**Which of the crystals of space group I4/mmm has the desired effective electron mass?**

The task is to find, among 10 crystals of space group I4/mmm, a crystal with an effective electron mass of 0.541 mₑ, give or take 0.020 mₑ. Calculations with PBEsol, carried out in Quantum ESPRESSO 7.5, are made for one candidate after another. The table below lists, for each candidate, the band gap obtained in earlier calculations.

\begin{tabular}{lr}
\hline
candidate & band gap (eV) \\
\hline
K2Na2I2O & 1.4 \\
K2MgCl2F2 & 5.0 \\
KAgO & 1.5 \\
YSc2GaN4 & 0.4 \\
Ca2ZnCl2O2 & 1.9 \\
K2Na2Cl2O & 1.2 \\
K2CdH4 & 1.0 \\
K2Na2Br2O & 1.1 \\
K2SrSb2O7 & 0.5 \\
Ba3Sc2O5F2 & 4.0 \\
\hline
\end{tabular}

The choice of candidates is guided by what earlier results show for crystals of space group I4/mmm, namely that those with a larger band gap mostly have a larger effective electron mass. For the first candidate, YSc2GaN4, the effective electron mass is found to be 0.277 mₑ. Being below the target, the result points toward a larger band gap, so we calculate Ca2ZnCl2O2 (1.9 eV) and find 0.769 mₑ. Drawing a straight line through the two latest results, we expect the target near a band gap of 1.2 eV. The closest remaining candidate is K2Na2Cl2O (1.2 eV), which yields 0.435 mₑ. From the last two points, a straight line reaches the target at a band gap of about 1.4 eV. We therefore calculate K2Na2I2O, whose band gap of 1.4 eV is closest, and obtain 0.307 mₑ. The calculation for K2Na2I2O goes against the rule of thumb, since the result moved away from the target. Other factors besides the band gap matter, but we continue the search. Because the last value is too low, the next candidate should have a larger band gap. KAgO, at 1.5 eV, is chosen and yields 0.546 mₑ. Because this result meets the target of 0.541 mₑ within the tolerance, this crystal is the one the search was after.